For 10 crystals of three elements, the effective hole mass is computed one by one with LDA (VWN) using FLEUR, until a value of 0.820 mₑ within 0.050 mₑ is found. All crystal structures had first been relaxed with PBEsol before the values were calculated.

Values of the band gap are available for all candidates from earlier calculations. They are set out in the following table.

| candidate | structure | band gap (eV) |
|---|---|---|
| CaLiH3 | cubic perovskite | 0.93 |
| HfNiGe | half-Heusler | 0.61 |
| HfSi5N8 | F-43m | 3.16 |
| YAlO3 | cubic perovskite | 2.79 |
| CaMg2Bi2 | P-3m1 | 0.48 |
| MgGeO2 | R-3m | 0.97 |
| GeSn3O8 | C2/m | 0.84 |
| In2AuCl3 | P-3m1 | 0.94 |
| RbBiTe2 | R-3m | 0.98 |
| MgBeSe2 | R-3m | 0.89 |

Among crystals of three elements, those with a larger band gap have mostly been found to have a larger effective hole mass as well. The choice is guided accordingly.

A first calculation is made for MgBeSe2, giving 0.416 mₑ. Too low a value calls for a larger band gap, and RbBiTe2, with 0.98 eV, is calculated next, yielding 0.799 mₑ. The target, 0.820 mₑ, is met by this crystal, which is therefore the one sought.